### Finding the shear strain between [11-20] and [0001] that gives Al3As2P (P3m1) a chosen minimum direct gap

The shear strain between [11-20] and [0001] is varied until the minimum direct gap of Al3As2P (P3m1), calculated with PBE+D3 in SIESTA, lies within 0.01 eV of 2.16 eV. Before these calculations, all structures had been relaxed with PBE. Calculations are available only at 0, +1.5, +3 and +4.5 %.

Starting at +4.5 %, the value is 2.05 eV. Too low at the end of the range: the first run leaves only one side to search. Running +1.5 % next gives 2.14 eV. Since the last step fell short, the search moves on to 0 %, which gives 2.16 eV. That is close enough to 2.16 eV. The search needed three runs in all.